Among 11 crystals of two elements, we search for one with a shortest interatomic distance of 2.76 Å within 0.03 Å, calculating each candidate separately with PBEsol in the unnamed code.

The candidates, with their known mean atomic mass, are:

| candidate | structure | mean atomic mass (u) |
|---|---|---|
| NiSi | Pnma | 43.4 |
| Rb2Te | antifluorite | 99.5 |
| GaN | P4_2/mnm | 41.9 |
| BiPt | NiAs type | 202.0 |
| VAs | CsCl type | 62.9 |
| CdSe | wurtzite | 95.7 |
| HgI2 | 2H-MoS2 type | 151.5 |
| SiS2 | 2H-MoS2 type | 30.7 |
| GaS | P6_3/mmc | 50.9 |
| CrIr3 | Cu3Au type | 157.2 |
| Ni2P | P-62m | 49.5 |

Among crystals of two elements, earlier results show that the shortest interatomic distance is mostly larger where the mean atomic mass is higher. This rule guides the search.

A first calculation on GaN returns 1.92 Å. Too low, then. Next is CrIr3, whose mean atomic mass of 157.2 u is higher, and it yields 2.67 Å. As the value falls short of the target, the next candidate should have a higher mean atomic mass. This is BiPt, at 202.0 u, which gives 2.75 Å. Here we have found the crystal in question, and no further run is needed.